Screening of crystals of space group R3m for a target volume per atom

A volume per atom of 24.8 Å³, within 0.5 Å³, is sought among 15 crystals of space group R3m. For this purpose, the candidates are calculated individually with VASP at the PBEsol level.

The candidates are listed below together with their mean atomic masses, which are known in advance.

| candidate | mean atomic mass (u) |
|---|---|
| Ti2Mo2C3 | 46.24 |
| CuGeAsS | 60.79 |
| Ni3Cu3Sn2 | 75.52 |
| GaB4As2N3 | 30.48 |
| HfTiPb2O6 | 73.68 |
| Al3InAs2P2 | 50.94 |
| Ga3In2As5 | 81.34 |
| NbCrSiC | 46.25 |
| CuSiAsS | 49.65 |
| Zn2Ge2C3 | 44.58 |
| Si7GeSn2 | 50.66 |
| Al4Ga3As6N | 55.76 |
| Al2Cu4Pt | 71.89 |
| CuCNO | 26.39 |
| Al3Ga2N5 | 29.04 |

In earlier results for crystals of space group R3m, the mean atomic mass and the volume per atom mostly increase together. This relation, limited to crystals of space group R3m, served as a guide in the search. The calculation for Ti2Mo2C3, chosen as the first candidate, gives 11.1 Å³. A crystal with a higher mean atomic mass is required because the result lies below the target. Ga3In2As5, with a mean atomic mass of 81.34 u, is calculated next and gives 24.9 Å³. This is within the tolerance of the target, 24.8 Å³, and this crystal is therefore identified as the one sought. The search ended after two runs.